Finding the biaxial strain in the (0001) plane that gives AlGa2As3 (P3m1) a target minimum direct gap

The minimum direct gap of AlGa2As3 (P3m1) depends on the biaxial strain in the (0001) plane, and PW91 runs in SIESTA are used to find where it reaches 0.812 eV, within 0.020 eV. Before these calculations, all structures had been relaxed with PBEsol. Runs are available only at the following settings: -1.2, 0, +1.2 and +2.4 %.

At 0 %, the first run yields 0.719 eV.

The result lies below the target. To find the direction, a second run at +2.4 % is needed, and it gives 0.419 eV.

From the last two runs, a linear estimate places the target at about -0.7 %. At -1.2 %, the nearest setting available, the result is 0.823 eV.

The search ends at -1.2 %, where the result of 0.823 eV is within the tolerance.